Finding a crystal with a set bulk modulus among crystals that contain selenium

This search covers 12 crystals that contain selenium. The target is a bulk modulus of 75 GPa, with a tolerance of 1 GPa, and I calculate the candidates singly with Stillinger-Weber in LAMMPS 22 Jul 2025. I start from earlier calculations, which give the volume per atom for every candidate:

```
candidate           volume per atom (Å³)
Cd3Hg2SeS4 (I-4m2)                25.532
Cd3HgTe2Se2 (Pmm2)                30.761
Hg7Te5Se2 (Cm)                    32.028
Cd6Te3Se2S (P31m)                 30.193
Zn3TeSeS (Cm)                     23.756
Zn5HgTeSe5 (P3m1)                 24.603
Cd6Se5S (P31m)                    27.190
Cd6Te3Se2S (Pm)                   30.164
Zn2TeSe (Pmc2_1)                  25.621
ZnCd2HgSe4 (P-4m2)                26.471
Zn4TeSe2S (Aem2)                  23.538
Zn4TeSe2S (P1)                    23.565
```

To choose the next candidate, I relied on earlier results for crystals that contain selenium: in these, a larger volume per atom mostly comes with a lower bulk modulus.

Starting with Hg7Te5Se2, I get 45 GPa for the bulk modulus. The value is below the target. I therefore chose Cd3Hg2SeS4, with its smaller volume per atom of 25.532 Å³, and got 60 GPa. The value is too low. So the next pick is Zn4TeSe2S (Aem2), whose volume per atom is smaller, at 23.538 Å³. It gives 76 GPa. This crystal is the one that matches the target of 75 GPa, so the search is complete.